Using PBE in the unnamed code, I look for the strain along [1-100] under uniaxial stress at which the minimum direct gap of ScInN2 (R-3m) equals 2.33 eV, within 0.02 eV. For this exercise, runs are possible at 0, +1.5, +3 and +4.5 % only.

At +1.5 %, the first result is 2.22 eV. The value is below the target. With a single run I cannot tell the direction, so I try 0 % next and get 2.32 eV. That is close enough to 2.33 eV, and the search ends.